The aim is to find, among 10 crystals that contain aluminium, a crystal with a volume per atom of 15.1 Å³, allowing 0.7 Å³. Calculations with PBEsol in VASP are done for one candidate after another.

The table below lists the mean atomic mass of each candidate, which is already known.

```
candidate,structure,mean atomic mass (u)
AlPO4,P3_221,20.3
AlGa2As2P,I-4m2,57.9
Al4In2WO12,P1,37.5
Al2Ga3Bi2As3,R3m,90.6
Al2InBSb4,P3m1,83.3
BaLaAl2Si2,P6mm,64.4
ScAl2BiO6,I-42m,40.4
AlIn3Hg2Te8,C2,128.1
Al5CoNi4,P4/mmm,42.9
Sc2Zn2AlInO8,Cm,35.0
```

Within crystals that contain aluminium, earlier results link a higher mean atomic mass to a larger volume per atom in most cases, which offers a guide for the search.

We begin with ScAl2BiO6, for which the calculation gives 10.0 Å³.

As the value is too low, the next candidate should have a higher mean atomic mass. For BaLaAl2Si2, with 64.4 u, the calculation gives 25.2 Å³.

The last two results, joined by a straight line, point to a mean atomic mass of about 48.5 u. We take Al5CoNi4, whose mean atomic mass of 42.9 u is closest, and obtain 11.6 Å³.

From a linear estimate based on the last two results, the target should lie at a mean atomic mass near 48.4 u. The nearest remaining candidate, AlGa2As2P at 57.9 u, gives 21.9 Å³.

After four runs, the search closes without finding the crystal it was looking for. Judging from the results and the guiding rule, that crystal should have a mean atomic mass somewhere between 42.9 u and 57.9 u, yet no remaining candidate lies in this interval. The nearest value obtained was 11.6 Å³, for Al5CoNi4.